The search concerns 11 crystals that contain gallium. The aim is to find one with an elastic constant C11 of 171 GPa ± 4 GPa, calculating the candidates one at a time with PET-OMAD-S in UPET 0.3.1. Earlier calculations provide the following formation energy for the candidates.

```
candidate            formation energy (eV/atom)
GaIn5Sb6 (P3m1)                         -0.0690
GaAuSnS4 (I-4)                          -0.3825
Ga3InSb4 (P-43m)                        -0.1012
Ga6As (R-3m)                             0.0169
GaAg2BSe4 (I-4)                         -0.2381
Ga2InAsP2 (I-4m2)                       -0.2917
Sc4GaN5 (R-3m)                          -1.7056
Sc5GaP6 (P4/mmm)                        -1.2569
Ga7Sb6As (R3m)                          -0.1389
Ga2In2Bi2SbAs (R3m)                     -0.0107
Al3Ga3Sb5As (P3m1)                      -0.1384
```

Earlier results for crystals that contain gallium show that those with a higher formation energy mostly have a lower elastic constant C11. This guides the choice.

The calculation for Al3Ga3Sb5As, the first candidate, yields 93 GPa.

The result falls short of the target. The next candidate should have a lower formation energy, and GaAuSnS4, at -0.3825 eV/atom, is chosen. It yields 49 GPa.

Contrary to the expected tendency, GaAuSnS4 lies further from the target than before. The formation energy alone does not decide the outcome, and the search goes on. Since the value is too low, the search moves to a lower formation energy. Sc5GaP6, with -1.2569 eV/atom, gives 172 GPa.

This crystal fulfils the condition. The search ends after three runs.